## Matching a target maximum zone-centre phonon frequency without LO shift within crystals of space group I-4m2

Task: among 13 crystals of space group I-4m2, find one with a maximum zone-centre phonon frequency without LO shift of 530.3 cm⁻¹, within 30.0 cm⁻¹. Method: PBE. Program: VASP. One candidate per run. Earlier calculations give the bulk modulus of each candidate. The table lists them.

| candidate | bulk modulus (GPa) |
|---|---|
| Zn3TeS2 | 58.45 |
| ZrPtRuSi2 | 193.11 |
| GaIn2SbAs2 | 46.34 |
| AlGa4Sb5 | 45.26 |
| AlB2PN2 | 207.41 |
| GaIn2As2N | 68.68 |
| PdPtSi | 183.63 |
| Mg5Se3S2 | 49.27 |
| TiSi4C5 | 198.61 |
| Be2HgTe2Se | 52.16 |
| MgZn2SeS2 | 61.36 |
| Li2LuInO4 | 92.29 |
| TaSi2BiO8 | 186.20 |

Guide for the search: in earlier results for crystals of space group I-4m2, the maximum zone-centre phonon frequency without LO shift is mostly higher where the bulk modulus is higher. Run 1 is for TaSi2BiO8. It gives 1019.6 cm⁻¹. Too high. So the next candidate has a lower bulk modulus. This is Zn3TeS2, at 58.45 GPa. Result: 290.9 cm⁻¹. A straight line through the last two results puts the target at a bulk modulus of about 100.42 GPa. Of the candidates left, Li2LuInO4 comes nearest with 92.29 GPa, and it gives 521.9 cm⁻¹. The result is within the tolerance. This crystal is the answer. The search took three runs.